**Minimum optical phonon frequency of SrSnO3 (Imma) as a function of biaxial strain in the (001) plane**

Calculations in UPET 0.3.1 with PET-OMat-S are used here. They should find the biaxial strain in the (001) plane at which SrSnO3 (Imma) reaches a minimum optical phonon frequency of 84 cm⁻¹, within 1 cm⁻¹. The choice of settings is fixed. Calculations can be done at -4.5, -3, -1.5 and 0 %, and at no other values.

We start at 0 %. The result is 68 cm⁻¹. At the end of the range, the first run gave a value that is too low. That leaves settings on one side only. Next is -1.5 %, which gives 80 cm⁻¹. Still short of the target. Going further, to -3 %, gives 84 cm⁻¹. It meets the tolerance. In total the search took three runs.